This search concerns Zr2HfGeO8 (P-4m2) and its density. The target is 7.001 g/cm³, with a tolerance of 0.020 g/cm³. The setting to vary is the pressure, and the runs use PET-OMat-S in UPET. Runs can be carried out at 0, 2.5, 5 and 10 GPa and at no other settings.

The first run is at 0 GPa. It gives 6.885 g/cm³. The last value was too low. It is known that pressure raises the density. We therefore try 2.5 GPa. With this setting the result is 7.000 g/cm³. The result lies within the tolerance. The search took two runs in total.